# A target elastic constant C44 among crystals with the half-Heusler structure

Among 8 crystals with the half-Heusler structure, I looked for one with an elastic constant C44 of 52.73 GPa, give or take 1.00 GPa. Each candidate was calculated separately with MACE-MPA-0+D3(BJ) in MACE.

Here is the volume per atom for each candidate, taken from earlier calculations:

| candidate | volume per atom (Å³) |
|---|---|
| TiNiSi | 13.90 |
| ZrNiSn | 18.79 |
| ZrPdSn | 21.05 |
| TiNiSn | 16.95 |
| TiNiGe | 14.60 |
| TaFeSb | 16.77 |
| ZrNiGe | 16.60 |
| ZrPtSn | 21.31 |

Looking at earlier results for crystals with the half-Heusler structure, those with a larger volume per atom tend to have a lower elastic constant C44. I used that to pick candidates. First up: TaFeSb, with an elastic constant C44 of 54.91 GPa. That's too high, so next is a crystal with a larger volume per atom: TiNiSn, at 16.95 Å³. It gives 53.28 GPa. It's within the tolerance, so this is the one. Total: two runs.